Target: a density of states near the Fermi level of 1.056 states/eV per atom, within 0.020 states/eV per atom, among 9 crystals of space group Pmmm that contain platinum. Candidates are computed one by one using PBEsol in GPAW. Prior to these runs, each structure was relaxed with PBE.

Candidates and their mean atomic mass, known beforehand:

| candidate | mean atomic mass (u) |
|---|---|
| Fe2Co3Pt3 | 109 |
| MnFePdPt | 103 |
| Al2NiPt | 77 |
| FeNiPdPt | 104 |
| Fe2Ni5Pt | 75 |
| Pd5Pt | 121 |
| MnFeNiPt | 91 |
| MnFePt2 | 125 |
| FeCoNiPt | 92 |

Earlier results show that, for crystals of space group Pmmm that contain platinum, the density of states near the Fermi level is mostly higher when the mean atomic mass is higher. This guides which candidate comes next.

The first candidate is Al2NiPt, with a density of states near the Fermi level of 0.376 states/eV per atom. Too low. Next is MnFePdPt, with the higher mean atomic mass of 103 u, giving 1.060 states/eV per atom. This lies close enough to the target of 1.056 states/eV per atom, which makes this crystal the answer.